# The maximum zone-centre phonon frequency without LO shift of crystals that contain sulfur: looking for a match

The task is to find, among 13 crystals that contain sulfur, a crystal with a maximum zone-centre phonon frequency without LO shift of 371.97 cm⁻¹ give or take 8.00 cm⁻¹. We work through the candidates one by one, using rev-vdW-DF2 in VASP.

For each candidate, the mean nearest-neighbour distance is already known from earlier calculations. The values are collected in the following table.

| candidate | mean nearest-neighbour distance (Å) |
|---|---|
| CrMoS4 (P-6m2) | 2.3507 |
| Zr2TiVS8 (P-3m1) | 2.4849 |
| Mg2Sc2Te2S3 (P-3m1) | 2.5561 |
| BeS (P-3m1) | 2.0883 |
| Ge4TeSe2S (Pm) | 2.5593 |
| MgPb2S3 (P-3m1) | 2.8127 |
| Fe2SeS (P4mm) | 2.1939 |
| PdPtS2 (R3m) | 2.3271 |
| TaCrS4 (P-6m2) | 2.3897 |
| SnS2 (CdI2 type) | 2.5945 |
| Zr2HfS6 (P-3m1) | 2.5401 |
| HfS2 (P6_3/mmc) | 2.5623 |
| PdSeS (P2_1/c) | 2.3014 |

For crystals that contain sulfur, earlier results point to an opposite trend: a larger mean nearest-neighbour distance mostly means a lower maximum zone-centre phonon frequency without LO shift. That trend guides our choice.

We begin with BeS, which gives 584.25 cm⁻¹. The value lies above the target, so we turn to Zr2HfS6, whose mean nearest-neighbour distance of 2.5401 Å is larger. It comes out at 345.33 cm⁻¹. From a straight line through the previous two results, the target should sit at a mean nearest-neighbour distance near 2.4897 Å. The best match left is Zr2TiVS8, whose mean nearest-neighbour distance is 2.4849 Å, and it gives 367.24 cm⁻¹. That makes this crystal the one we wanted, and the search is done.